To identify which of 11 crystals of space group P1 reaches a formation energy of -2.476 eV/atom, within 0.100 eV/atom, the candidates are calculated in turn with MACE-MPA-0 in MACE. Values of the mean nearest-neighbour distance, obtained in earlier calculations, are given for each candidate in the following table.

| candidate | mean nearest-neighbour distance (Å) |
|---|---|
| Na2Ga2SiGe3O12 | 1.81 |
| Ba4Si3GeO12 | 1.86 |
| Al3Ga2InAs6 | 2.49 |
| Na3AgGe2S6 | 2.39 |
| YScAl2N4 | 2.06 |
| MgZn3Cd2O6 | 2.03 |
| In6Sb2As2PN | 2.48 |
| TiSiSnO6 | 1.73 |
| ZrTi2Si3O12 | 1.69 |
| ScGa11Ge6O30 | 1.84 |
| PdPt3Bi3Sb5 | 2.73 |

The choice is guided by earlier results for crystals of space group P1, in which those with a larger mean nearest-neighbour distance mostly have a higher formation energy.

The first candidate is PdPt3Bi3Sb5, for which a formation energy of -0.364 eV/atom is obtained. The value lies above the target. The next candidate, MgZn3Cd2O6, has a smaller mean nearest-neighbour distance (2.03 Å) and yields -1.603 eV/atom. As the value is too high, TiSiSnO6 is calculated next, its mean nearest-neighbour distance being smaller at 1.73 Å. The result is -2.534 eV/atom. This crystal is therefore the one sought, and the search is ended.